We sought, among 9 crystals that contain tungsten, a crystal with a shear modulus of 52 GPa to within 1 GPa. Candidates were calculated one after another with PET-MAD-S 1.6+D3(BJ) using UPET.

For each candidate, the mean nearest-neighbour distance is already available from earlier calculations and is given in the table below.

```
candidate           mean nearest-neighbour distance (Å)
Ba3WO6 (R-3)                                       2.14
Sc3Ga3WO12 (R3)                                    1.92
Ga3In3WO12 (R3)                                    1.94
WMoTe2Se2 (Pmn2_1)                                 2.61
GaCuW2O8 (P2)                                      1.87
WO2 (P6_3/mmc)                                     2.04
W2TeS3 (P-6m2)                                     2.49
W2TeSe3 (P-6m2)                                    2.57
W2TeS3 (P-3m1)                                     2.46
```

For crystals that contain tungsten, earlier results indicate that the shear modulus is mostly lower where the mean nearest-neighbour distance is larger. The search made use of this relation. The first candidate, W2TeSe3, gives a shear modulus of 29 GPa. With the value below the target, the search moved to Ba3WO6, a crystal with a smaller mean nearest-neighbour distance (2.14 Å), which gives 26 GPa. Contrary to the rule of thumb, the result for Ba3WO6 moved away from the target, indicating that the mean nearest-neighbour distance is not the only factor. As the result falls short of the target, we turned to a crystal with a smaller mean nearest-neighbour distance, namely GaCuW2O8 (1.87 Å), which yields 51 GPa. With 51 GPa, GaCuW2O8 meets the target of 52 GPa after three runs.